## Target Fermi velocity: a search through crystals of the NiAs type

Task: find which of 13 crystals of the NiAs type had a Fermi velocity of 7.7 ×10⁵ m/s, within 0.3 ×10⁵ m/s. The Fermi velocity was calculated with SCAN in GPAW, one candidate at a time. Structures used here came from an earlier relaxation with PBEsol.

Candidates, with their mean atomic mass already known:

| candidate | mean atomic mass (u) |
|---|---|
| NiAs | 66.81 |
| CoSi | 43.51 |
| NbC | 52.46 |
| TiAs | 61.39 |
| TaAs | 127.94 |
| FeO | 35.92 |
| AuSn | 157.84 |
| FePd | 81.13 |
| AgAs | 91.40 |
| PtSn | 156.90 |
| IrSn | 155.47 |
| TiSb | 84.81 |
| LiAs | 40.93 |

Earlier results for crystals of the NiAs type showed that those with a higher mean atomic mass mostly had a higher Fermi velocity. This guided the choice of candidates.

Started with TaAs, which gave 3.8 ×10⁵ m/s. To bring the value up toward the target, a higher mean atomic mass was tried: AuSn, at 157.84 u, which gave 11.6 ×10⁵ m/s. A straight line through the last two results put the target at a mean atomic mass of about 142.89 u. Of those left, IrSn came nearest (155.47 u) and gave 7.9 ×10⁵ m/s. That matched the target of 7.7 ×10⁵ m/s within the tolerance, and the search among crystals stopped here.